The task is to find the biaxial strain in the (10-10) plane at which the mean nearest-neighbour distance of B13C2 (R-3m) reaches 1.626 Å, within 0.002 Å, using r2SCAN calculations in VASP 6.6.1. Runs are possible at -1.5, -0.75, 0, +0.75 and +1.5 % only, so the answer has to be one of these settings.

With the setting at 0 %, the first result is 1.635 Å.

The value so far is too high. Since stretching a crystal usually moves its atoms apart, the next setting is -0.75 %, which gives 1.627 Å. That result lies close enough to 1.626 Å, so no further run is needed.